Searching crystals that contain potassium for a chosen minimum direct gap

This search goes through 9 crystals that contain potassium, calculating one minimum direct gap at a time with HSE06+D3(BJ) in VASP, until one comes within 0.100 eV of 1.902 eV. The structures used here come from an earlier relaxation with PBE, not with the method of the present calculations. Here are the candidates with their mean atomic mass, which is known in advance.

\begin{tabular}{lr}
\hline
candidate & mean atomic mass (u) \\
\hline
RbK3Te4Se (R3m) & 88.01 \\
K6Br4O (R-3c) & 51.84 \\
K2Si2Pb2O7 (P-3) & 50.83 \\
Rb2K2Se3S3 (Cm) & 58.22 \\
RbK3SeO4 (R3m) & 38.41 \\
RbKH2 (R-3m) & 31.65 \\
K2BrCl (P4/mmm) & 48.39 \\
KBH4 (F-43m) & 8.99 \\
RbK3SeS4 (R3m) & 45.55 \\
\hline
\end{tabular}

Among crystals that contain potassium, earlier results suggest that the minimum direct gap is mostly smaller when the mean atomic mass is higher. The search makes use of this trend.

The search starts with K2Si2Pb2O7, which gives 4.422 eV.

The value lies above the target. We therefore choose a crystal with a higher mean atomic mass, namely RbK3Te4Se (88.01 u), which gives 1.283 eV.

The value lies below the target. We therefore choose a crystal with a lower mean atomic mass, namely Rb2K2Se3S3 (58.22 u), which gives 1.900 eV.

Since this is close enough to 1.902 eV, we have found the crystal and stop here after three runs.